Finding the share of Ta replaced by Cr that gives Ta5NbC6 (Pmmm) the wanted density

The goal is a density of 8.77 g/cm³ for Ta5NbC6 (Pmmm), with a tolerance of 0.20 g/cm³, and the setting we vary is the share of Ta replaced by Cr. Each run is a PBEsol calculation in VASP 6.6.1. We can only run the calculation at a fixed set of settings, namely 0, 40, 60, 80 and 100 %.

At 100 %, the first calculation comes out at 6.70 g/cm³. So the opening run was at the edge of the range, and it gave too low a value. There is no room to go further out, which means every remaining candidate is on one side. We take 80 % next and get 8.22 g/cm³. We moved in the right direction but fell short, so the next run is further on, at 40 %, giving 10.88 g/cm³. The target lies between the results at 40 % and 80 %, so we try 60 %, which sits between them. It gives 9.46 g/cm³. The search ends without a match. Settings 60 % and 80 % are neighbours, and the target of 8.77 g/cm³ lies between their results, but neither result is within the tolerance. The closer of the two is 80 %, at 8.22 g/cm³. Drawing a straight line between the two results, the target would be reached at about 71 %.